Required biaxial strain in the (001) plane for a given density of In6Se7 (P2_1/m)

Goal: find the biaxial strain in the (001) plane that brings the density of In6Se7 (P2_1/m) to 5.963 g/cm³ within 0.007 g/cm³, using r2SCAN calculations in VASP. Runs are available only at 0, +0.8, +1.6 and +2.4 %.

Starting point: 0 %, with a result of 6.011 g/cm³. It is known that stretching a crystal usually lowers its density. The value I have is too high, so I stepped to +0.8 % on the appropriate side and obtained 5.964 g/cm³. This is close enough to the target of 5.963 g/cm³, and the search ends after two runs.